This section determines the biaxial strain in the (010) plane at which BaZr2SnO6 (Pmm2) has a band gap of 2.89 eV, to within 0.01 eV, using PBE calculations in CP2K. Only a fixed set of settings could be run, namely -3.6, -2.4, -1.2 and 0 %.

My first calculation was made at 0 % and gave 2.96 eV. At the extreme setting used first, the result came out too high. This left settings on one side only, and the following run, at −1.2 %, gave 2.93 eV. A linear estimate from the last two results puts the target near −2.8 %. I used the closest available setting, −2.4 %, which gave 2.89 eV. The result meets the target of 2.89 eV within the tolerance, which ended the search after three runs.